**Finding the strain along [100] under uniaxial stress that gives Nb2O5 (Cmmm) the density we want**

We now use the unnamed code and PBE to find out at what strain along [100] under uniaxial stress the density of Nb2O5 (Cmmm) comes to 4.498 g/cm³, allowing a tolerance of 0.004 g/cm³. You cannot pick any setting you like, though. A run can be carried out at -2.4, -1.2, 0, +1.2 and +2.4 % only.

The first run, at 0 %, gives 4.481 g/cm³. At the moment the value is too low. It helps to recall that stretching a crystal usually lowers its density. Following this, we choose -2.4 %, and the result is 4.519 g/cm³. The last two runs define a straight line, which crosses the target near -1.1 %. The closest setting on offer is -1.2 %. It gives 4.500 g/cm³. This is within the tolerance, so the search ends here.